This section seeks the biaxial strain in the (0001) plane for which Cu2Pt (P-3m1) attains a density of 13.445 g/cm³, allowing a deviation of 0.010 g/cm³. The density is calculated with PET-MAD-S 1.6 using UPET. Runs were possible at 0, +0.5, +1 and +1.5 % only, and the discussion below is confined to these settings.

A first run is made at +1 %, yielding 13.518 g/cm³.

At +1.5 %, the calculation gives 13.442 g/cm³. This setting was selected because the preceding value was too high and because stretching a crystal usually lowers its density. The result agrees with the target of 13.445 g/cm³ to within the tolerance, so no further runs are required.